At which biaxial strain in its plane does Bi3SbTe6 (single layer) have an electron affinity of 4.182 eV, within 0.020 eV? To be answered by HSE06@PBE calculations in GPAW. Before the runs, all structures had been relaxed with PBEsol. Runs are available only at 0, +0.5, +1 and +2 %.

Start at +2 %. Result: 4.434 eV. Result of the first run is above the target. That run already sat at the limit of the range, so the search can only move one way. +1 % gives 4.273 eV. From a linear fit to the last two runs, target near +0.43 %. Closest setting +0.5 % gives 4.190 eV. This is within the tolerance around the target of 4.182 eV, so the search ends here after three runs.